The pressure at which the lattice parameter a of TcN (Pm-3m) equals 4.027 Å within 0.001 Å is sought. Calculations are carried out with PBE in Quantum ESPRESSO 7.5. No setting other than 0, 1.5, 3 and 6 GPa can be used in a run.

The first run is made at 0 GPa and gives 4.039 Å. The next setting is 1.5 GPa, since the value so far is too high and pressure usually shortens the lattice parameters. The run with 1.5 GPa returns 4.033 Å.

A straight line through the last two runs reaches the target at about 3.0 GPa. The nearest available setting, 3 GPa, is used next and gives 4.027 Å. This is within the tolerance around the target of 4.027 Å, and the search is ended after three runs.